Search over the biaxial strain in the (001) plane for Sr2ZrTiO6 (P4/mcc), target density 5.17 g/cm³, tolerance 0.01 g/cm³. Method PBEsol, program VASP. Settings that can be run are limited to 0, +1, +2 and +3 %.

Starting at 0 %, the result is 5.33 g/cm³. So far the value is too high. The next run uses +1 %, chosen because stretching a crystal usually lowers its density. It gives 5.25 g/cm³. Straight-line estimate: +2.0 %. Next run at the nearest available setting, +2 %. Result 5.18 g/cm³. The target was 5.17 g/cm³, and this result is within tolerance. Done.

Each of the runs above appears in the following table, earliest first.

| strain (%) | density (g/cm³) |
|---|---|
| 0 | 5.33 |
| 1 | 5.25 |
| 2 | 5.18 |